# Finding a target defect formation energy among point defects in crystals that contain nitrogen

I looked among 11 point defects in crystals that contain nitrogen for a defect formation energy of 2.63 eV, within 0.40 eV. The defect formation energy was calculated for one candidate after another, with r2SCAN in the unnamed plane-wave code.

For each candidate, the outward shift of the neighbours is already known from earlier calculations. I collect these values in the following table.

```
candidate,crystal structure,defect,mean outward shift of neighbours (Å)
HfN,NiAs type,"Hf vacancy, cell of 35 atoms",0.1
Zr3SiGe2N8,Imm2,"N vacancy (next to 1 Ge and 3 Zr), cell of 27 atoms",0.0
ZrSi3Ge2N8,Cc,"Si-on-Ge antisite (site 1 of 2), cell of 28 atoms",-0.1
Sc2AlGaN4,I-4,"Al vacancy, cell of 31 atoms",0.5
Si3Ge3N8,Cc,"Si vacancy (site 1 of 3), cell of 27 atoms",0.2
Hf2Ti2C3N,R-3m,"Ti vacancy, cell of 31 atoms",0.1
NbMoN2,P-6m2,"N vacancy, cell of 35 atoms",0.0
Hf3TiN4,C2/m,"Hf vacancy (site 3 of 4), cell of 47 atoms",0.1
Ga2In2AsN3,R3m,"N vacancy (next to 1 Ga and 3 In), cell of 31 atoms",-0.1
ZrHfN2,P-6m2,"Hf vacancy, cell of 47 atoms",0.1
Ta2CN,Cmc2_1,"C-on-N antisite, cell of 32 atoms",0.0
```

I relied on a trend seen in earlier results for point defects in crystals that contain nitrogen: where the outward shift of the neighbours is larger, the defect formation energy is mostly higher as well.

My first calculation was for the Hf vacancy in ZrHfN2. The result is 3.88 eV.

That is too high, so I turned next to a crystal with a smaller outward shift of the neighbours: the N vacancy in Zr3SiGe2N8, whose outward shift of the neighbours is 0.0 Å. It gives 2.81 eV.

So this is the crystal that the search was meant to find, reached after two runs.